Selecting among crystals of space group P-3m1 by effective hole mass

Target: an effective hole mass of 1.20 mₑ, within 0.03 mₑ, among 13 crystals of space group P-3m1. Each candidate is calculated with r2SCAN in VASP, one after the other. These calculations start from structures relaxed with another method, PBEsol.

Values of the minimum direct gap, known from earlier calculations, are available for every candidate:

| candidate | minimum direct gap (eV) |
|---|---|
| Ba3Ta2SnO9 | 1.72 |
| LaSc2AlO6 | 3.67 |
| Sr3SO2 | 3.12 |
| Hf2GeO6 | 2.81 |
| In2AuCl3 | 1.53 |
| Ba3ZrTi2O9 | 2.77 |
| Sc2GaInO6 | 2.75 |
| Li5AgCl6 | 4.15 |
| YbYAl2O6 | 4.76 |
| CaZn2As2 | 0.91 |
| Ag2PbS2 | 0.65 |
| ZrHf2O6 | 4.25 |
| Ba3Hf2TiO9 | 3.32 |

Earlier results for crystals of space group P-3m1 show that those with a larger minimum direct gap mostly have a larger effective hole mass. The search uses this to choose the next candidate.

Calculation of Hf2GeO6 comes first and gives 0.98 mₑ. Since the value is below the target, a crystal with a larger minimum direct gap is chosen next. This is Sr3SO2, at 3.12 eV, and it gives 0.80 mₑ. The rule of thumb fails for Sr3SO2, whose result is further from the target. Other factors besides minimum direct gap play a part, and the search continues. To raise the result, the search moves to a larger minimum direct gap, choosing LaSc2AlO6 (3.67 eV). Its result is 1.27 mₑ. Linear estimate from the last two results: a minimum direct gap of about 3.59 eV. Nearest candidate left: Ba3Hf2TiO9, with 3.32 eV, giving 1.18 mₑ. The value meets the target 1.20 mₑ within the tolerance, so this crystal is the result of the search.